Which of these 10 crystals of two elements reaches a maximum zone-centre phonon frequency without LO shift of 454.6 cm⁻¹, within 10.0 cm⁻¹? Candidates are calculated singly with SevenNet-l3i5 in SevenNet 0.13.0. Below, mean nearest-neighbour distance for each candidate, taken from earlier calculations.

\begin{tabular}{lrr}
\hline
candidate & structure & mean nearest-neighbour distance (Å) \\
\hline
GeTe & R3m & 2.84 \\
Co2Si & antifluorite & 2.27 \\
AlP & rock salt & 2.51 \\
Co2Cu3 & R-3m & 2.49 \\
PtPb & P6/mmm & 2.92 \\
MnCu3 & Cu3Au type & 2.61 \\
Si3Ge & Fmm2 & 2.38 \\
TiMo6 & Fmmm & 2.72 \\
LaB6 & Pm-3m & 1.86 \\
AlAg & P-3m1 & 2.75 \\
\hline
\end{tabular}

Use the trend found earlier for crystals of two elements: a larger mean nearest-neighbour distance mostly means a lower maximum zone-centre phonon frequency without LO shift.

First, PtPb. Its maximum zone-centre phonon frequency without LO shift comes out as 168.7 cm⁻¹. To bring the value up, we choose a smaller mean nearest-neighbour distance. MnCu3 has 2.61 Å and gives 267.1 cm⁻¹. Too low, so the next pick has a smaller mean nearest-neighbour distance: Si3Ge, 2.38 Å, giving 430.2 cm⁻¹. A straight line through the last two results puts the target at a mean nearest-neighbour distance of about 2.35 Å. Of the crystals left, Co2Si comes nearest (2.27 Å), and it gives 456.0 cm⁻¹. This is the crystal sought, found after four runs.